I am looking for the share of Ba replaced by Sr at which the lattice parameter c of Ba3Nb2O8 (R-3m) comes to 20.783 Å (within 0.090 Å), using r2SCAN in VASP. My runs are restricted to 0, 33.3, 66.7 and 100 %.

I started at 66.7 %, which gives 20.594 Å. The value is too low so far. With only one point the direction is unknown, so next I calculated at 100 % and got 20.141 Å. The last step went the wrong way. The next run, at 33.3 % on the opposite side, gives 21.044 Å. No setting meets the tolerance. The target of 20.783 Å lies between the results for 33.3 % and 66.7 %, which are neighbours among the available settings, but neither result is close enough. The closer of the two is 66.7 %, at 20.594 Å. A straight line between the two results reaches the target at about 53 %.